The task is to bring the density of AlGaO3 (Cm) to 4.835 g/cm³, within 0.005 g/cm³, by changing the biaxial strain in the (100) plane. Each run is a PBEsol calculation in VASP. Only a fixed set of settings can be used. These are -2.25, -1.5, -0.75 and 0 %.

At -1.5 %, the first run gives 4.866 g/cm³.

With the value too high, and knowing that stretching a crystal usually lowers its density, we choose -0.75 %. This run gives 4.835 g/cm³. It is within the tolerance. So two runs were enough to reach the target.